At which biaxial strain in the (010) plane does the strain normal to the plane of La4AlCuO8 (C2/m) come to -1.9 %, within 0.2 %? This is determined with MACE-MPA-0 in MACE. Calculations are available for -2.4, -1.2, +1.2 and +2.4 % only.

Starting at -2.4 %, a value of 2.2 % is obtained.

So far the value is too high. -1.2 % is tried next, since a crystal that is stretched in a plane usually gets thinner across it. It gives 1.0 %.

From the last two runs, a straight line suggests about +1.7 %. The closest setting available is +1.2 %, which yields -0.9 %.

The target is estimated at about +2.5 % by a straight line through the last two points. A run at +2.4 %, the nearest available setting, gives -1.8 %.

This is within the tolerance, and the search is ended.